Calculations with PBEsol in FLEUR MaX-R8.1, one candidate at a time, look for an effective hole mass of 0.86 mₑ within 0.03 mₑ among 11 crystals of space group P3m1.

Earlier calculations give the minimum direct gap of each candidate:

| candidate | minimum direct gap (eV) |
|---|---|
| Si7SnC8 | 2.481 |
| LuCuBrN | 1.847 |
| CaZnCdSe3 | 0.934 |
| GaInN2 | 0.306 |
| LuScO3 | 3.928 |
| AlBP2 | 1.226 |
| ZrSi3C4 | 0.498 |
| LuYO3 | 4.289 |
| Ag2ICl | 0.811 |
| ZnPbTeSe | 0.965 |
| Pb2SeS | 1.064 |

The search is guided by earlier results for crystals of space group P3m1: where the minimum direct gap is larger, the effective hole mass is mostly larger as well.

For GaInN2, the first candidate, effective hole mass is 0.14 mₑ. Since the target is undershot, the next candidate is Si7SnC8, whose minimum direct gap is larger at 2.481 eV, and it returns 0.62 mₑ. By a straight line through the last two results, the target lies near a minimum direct gap of 3.568 eV. LuScO3, at 3.928 eV, comes nearest and gives 0.87 mₑ. This crystal is the one looked for, and the search ends here.